**Screening crystals of space group Cm for a target mean nearest-neighbour distance**

Among 10 crystals of space group Cm, the aim is a mean nearest-neighbour distance of 2.57 Å (tolerance 0.02 Å). Candidates are calculated one by one using PET-OMat-S in UPET 0.3.1.

Known values of mean atomic mass for the candidates are as follows.

```
candidate,mean atomic mass (u)
MgCd5S6,64.9
Al5In3N8,37.0
LiVSeS,42.2
HfTiO4,48.4
Zn6Te5S,88.5
Si7GeSn4,62.0
Si3Ge2C,40.3
Nb4VC2N3,48.9
Hf3Ta3BC5,95.8
InB5P6,29.6
```

Earlier results for crystals of space group Cm show that a higher mean atomic mass mostly goes with a larger mean nearest-neighbour distance, which guides the choice of candidates.

For Si7GeSn4, the first candidate, the mean nearest-neighbour distance comes out as 2.48 Å.

Since the value lies below the target, we choose Zn6Te5S, a crystal with a higher mean atomic mass (88.5 u). It returns 2.57 Å.

After two runs, this crystal is identified as the one sought.